### A search over thickness of a film with (11-20) faces for a chosen band gap of AlBN2 (P3m1)

Calculations with PBE in GPAW were used to determine at which thickness of a film with (11-20) faces the band gap of AlBN2 (P3m1) came to 2.44 eV, within 0.04 eV. Runs could be performed only at 4.3, 5.7, 7.2 and 8.6 Å.

At 5.7 Å, the first run gave 2.32 eV. The value was too low. Since one run alone did not show which way to go, a second run followed at 4.3 Å, giving 1.89 eV. The result had moved away from the target, and the next run, at 7.2 Å on the other side, gave 2.44 eV. This met the target within the tolerance, which concluded the search.

The runs were recorded as follows, listed in the order of execution.

```
thickness (Å),band gap (eV)
5.7,2.32
4.3,1.89
7.2,2.44
```